At which strain along [11-20] under uniaxial stress does the volume per atom of ScAlO3 (R3m) reach 10.407 Å³, within 0.007 Å³? Calculations with PET-MAD-S 1.6 in UPET 0.3.1 answer this. Runs can only be done at -2, -1, 0, +1 and +2 %. Nothing in between is available.

We start at 0 % and obtain 10.370 Å³.

The value so far is too low. Since stretching a crystal usually gives it more volume, the next run moves to +1 %, which gives 10.405 Å³.

This meets the tolerance, which ends the search after two runs.